### Finding the biaxial strain in the (0001) plane that gives ZnSe (wurtzite) a chosen volume per atom

At which biaxial strain in the (0001) plane does the volume per atom of ZnSe (wurtzite) reach 23.304 Å³, to within 0.100 Å³? Calculations with PET-MAD-S 1.6 in UPET 0.3.1 answer the question. The available runs cover -3, -1.5, 0, +1.5 and +3 % and nothing in between.

A first run at 0 % returns 22.784 Å³.

So far the result is too low, and stretching a crystal usually gives it more volume. That points the search toward +1.5 %, where the value becomes 23.271 Å³. This lies close enough to the target to end the search.